At which biaxial strain in the (11-20) plane does the density of LaB2 (P6/mmm) come to 6.369 g/cm³, within 0.020 g/cm³? We answered this with PET-MAD-S 1.6 calculations in UPET. Only -1.5, 0, +1.5 and +3 % are available as settings for the runs.

The first run, at 0 %, gives 6.500 g/cm³. The current result is too high. Because stretching a crystal usually lowers its density, the search moved to +1.5 %, which gave 6.369 g/cm³. This is within the tolerance, and the search ends.